# The band gap across crystals that contain lithium and the crystal closest to a target

Out of 13 crystals that contain lithium, we want the one with a band gap of 0.71 eV, within 0.08 eV. Candidates are calculated in turn with PBEsol, using the unnamed code. Here is the mean nearest-neighbour distance of each candidate, as found in earlier calculations.

| candidate | structure | mean nearest-neighbour distance (Å) |
|---|---|---|
| LiPbN | P4_2/mmc | 2.13 |
| Sr2LiReO6 | P4/mmm | 2.06 |
| LiIn | CsCl type | 2.90 |
| LiTaTeO6 | Imma | 2.00 |
| Li4AsH | I4_1/a | 1.97 |
| LiScAuSn | F-43m | 2.86 |
| Li6MnO4 | P6_3mc | 1.90 |
| Li3Sb | I4/mmm | 2.81 |
| NaLiIn2Se4 | C222_1 | 2.60 |
| LiTaInP3 | Ama2 | 2.44 |
| LiLaTi2O6 | P4/mmm | 2.07 |
| LiAgCl2 | Pmmn | 2.57 |
| KLiO | I4/mmm | 2.09 |

The choice follows a trend seen for crystals that contain lithium. Earlier results show that a larger mean nearest-neighbour distance mostly comes with a smaller band gap.

First up is LiLaTi2O6, which gives 2.01 eV.

Above the target, so a larger mean nearest-neighbour distance is next: LiAgCl2 with 2.57 Å. Result: 2.04 eV.

The result for LiAgCl2 moved away from the target, against the rule of thumb, so mean nearest-neighbour distance is not all that counts. We continue. Since that is too high, we choose LiIn, with a larger mean nearest-neighbour distance of 2.90 Å, and obtain 0.00 eV.

Drawing a line through the last two points, the target sits near a mean nearest-neighbour distance of 2.79 Å. Li3Sb comes closest with 2.81 Å and gives 0.70 eV.

This is the crystal we were after, found after four runs.